### Choosing the share of Rb replaced by Cs at which RbCl (rock salt) attains a required Debye temperature

At which share of Rb replaced by Cs does the Debye temperature of RbCl (rock salt) reach 156.5 K, to within 2.0 K? Calculations with PBEsol in VASP are used to find out. Runs are possible at 0, 25, 50, 75 and 100 % and at no other settings.

A first calculation at 100 % yields 136.1 K. With the first run already at an end of the range and its value too low, there was just one direction left to go. Moving that way to 75 % gave 143.0 K. From the last two runs, a linear estimate places the target near 26 %. The run at 25 %, the nearest available, yields 161.2 K. The target lies between the results at 25 % and at 75 %, so the next run is at 50 %, between the two. It gives 150.8 K. No available setting meets the tolerance. The neighbouring settings 25 % and 50 % give results on either side of 156.5 K, and the closest is 25 %, at 161.2 K. Interpolating linearly between them, the target would be reached at roughly 36 %.